Search over 9 crystals that contain phosphorus for a volume per atom of 21.6 Å³, to within 0.3 Å³. Calculations: LDA in CP2K 2026.2, one crystal at a time. Before starting, the mean atomic mass of each crystal is available, as follows.

| candidate | structure | mean atomic mass (u) |
|---|---|---|
| AlGaInP3 | Cm | 51 |
| Al2Ga2Sb3P | Amm2 | 74 |
| Ag3SiP7 | P2_1/m | 52 |
| Ga7SbAs5P | R3m | 73 |
| Ga2In4AsP5 | Cm | 69 |
| Ga2In4Sb3AsP2 | P1 | 92 |
| Al2CuPSe2 | I-4m2 | 51 |
| Al2GaIn2P5 | Imm2 | 51 |
| BP | P6_3/mmc | 21 |

Past results for crystals that contain phosphorus: where the mean atomic mass is higher, the volume per atom is mostly larger too. Choosing candidates on that basis.

1. Run 1: Al2Ga2Sb3P, with a volume per atom of 25.9 Å³.
2. Since the last result is too high, tried AlGaInP3 (a lower mean atomic mass, 51 u) and got 21.4 Å³.

This crystal meets the target of 21.6 Å³. Search ended after two runs.